Search among crystals that contain indium for a crystal with a prescribed volume per atom

The question addressed was which of 13 crystals that contain indium attains a volume per atom of 23.48 Å³, within 0.70 Å³. The volume per atom was calculated successively for single candidates, using rev-vdW-DF2 with VASP. The following table lists the candidates together with their known mean atomic mass.

\begin{tabular}{lr}
\hline
candidate & mean atomic mass (u) \\
\hline
TaInPI (P3m1) & 113.41 \\
TaInSe4 (P-6m2) & 101.94 \\
In2B2AsN3 (P-6m2) & 46.03 \\
Ga3In5Te8 (P3m1) & 112.75 \\
InCdH2N (P-6m2) & 48.65 \\
In4TeSe2S (P3m1) & 97.11 \\
InH2N (P3m1) & 32.71 \\
Ga7InN8 (Cmm2) & 44.68 \\
GaIn3S4 (P3m1) & 67.80 \\
ZnIn2S4 (P6\_3mc) & 60.47 \\
GaInS2 (C2/m) & 62.17 \\
Ga3InTe2SeS (Cm) & 86.28 \\
InPN2 (Pmmn) & 43.45 \\
\hline
\end{tabular}

For crystals that contain indium, it was found earlier that the volume per atom is mostly larger where the mean atomic mass is higher. This trend is used in selecting candidates.

The calculations began with GaIn3S4, whose volume per atom came out as 25.33 Å³.

A result above the target was obtained, so ZnIn2S4 was selected, having a lower mean atomic mass of 60.47 u. The calculation gave 23.13 Å³.

The search was concluded with ZnIn2S4, whose value of 23.13 Å³ meets the target of 23.48 Å³. Altogether, two runs were needed.